**Crystals that contain niobium screened for a target volume per atom**

Which of the 13 crystals that contain niobium reaches a volume per atom of 12.019 Å³, within 0.300 Å³? The candidates are calculated in turn with LDA, using VASP 6.6.1.

The table below lists the candidates together with their mean atomic mass, which is already known.

```
candidate,mean atomic mass (u)
TiNb3 (P4/mmm),81.65
NbSi3Ge2C2 (P3m1),43.31
NbW3S8 (P-6m2),75.08
TaNbC2 (P-6),74.47
HfNb2C (P6_3/mmc),94.08
Li2TaNbO6 (C2),38.37
NbWS4 (P-6m2),67.50
Sr2TiNbO6 (P4/mmm),41.20
Nb4CrN5 (R-3m),49.37
TiNbCrN3 (P-3m1),39.13
Zr5Nb3 (Pm),91.85
Ta5Nb (Pmmm),166.28
Nb3Ru (Fm-3m),94.95
```

Among crystals that contain niobium, a higher mean atomic mass has mostly been found together with a larger volume per atom in earlier results. The search makes use of this. We begin with NbWS4, which gives 17.704 Å³. Since the value lies above the target, Li2TaNbO6 follows, with its lower mean atomic mass of 38.37 u. It yields 11.405 Å³. A linear estimate from the last two results suggests a mean atomic mass of about 41.21 u. The closest remaining candidate is Sr2TiNbO6, at 41.20 u, which yields 12.137 Å³. Since this is within the tolerance, this crystal is the one that was looked for.